The mean nearest-neighbour distance of Sc3InN4 (Pm-3m) should reach 2.2266 Å, within 0.0030 Å. The pressure needed for this is found from MACE-MPA-0 calculations in MACE. Calculations are available only at the following settings: 0, 5, 10, 15 and 20 GPa.

At 0 GPa, the first run yields 2.2777 Å. The result is too high, and because pressure usually brings the atoms closer together, the next setting is 10 GPa. It yields 2.2428 Å. A linear estimate from the last two runs points to about 14.6 GPa. The closest setting available is 15 GPa, which gives 2.2283 Å. The value falls inside the tolerance around the target, 2.2266 Å, and the search ends.